For Ge (diamond), the thickness of a hydrogen-capped film with (111) faces is sought at which the electron affinity comes to 4.062 eV, within 0.008 eV. Each run is a calculation with PBEsol in GPAW 26.7.0. The set of settings at which calculations were possible is limited to 6.6, 9.9, 13.1 and 16.4 Å.

At 6.6 Å, the initial run yields 3.926 eV. A value that is too low at an extreme setting leaves only one direction open. Accordingly, 9.9 Å was examined next, and it gave 4.023 eV.

The value approached the target without reaching it, so the setting is taken further, to 13.1 Å, where the result is 4.059 eV. This lies within the tolerance around the target of 4.062 eV, and the search ends after three runs.

All of the calculations mentioned in the preceding paragraphs are summarised below in chronological order.

| thickness (Å) | electron affinity (eV) |
|---|---|
| 6.6 | 3.926 |
| 9.9 | 4.023 |
| 13.1 | 4.059 |